Problem: at which pressure does the mean nearest-neighbour distance of InAu2 (P6_3/mmc) reach 2.73 Å, to within 0.01 Å? We answer this with r2SCAN calculations in VASP. Keep in mind that calculations are available only at 0, 5, 10 and 15 GPa, so the answer has to be one of these settings.

A first run at 0 GPa gives 2.81 Å.

So far the result is too high. Recall that pressure usually brings the atoms closer together. Following that, we try 10 GPa next and obtain 2.74 Å. The result lies within the tolerance, and we are done.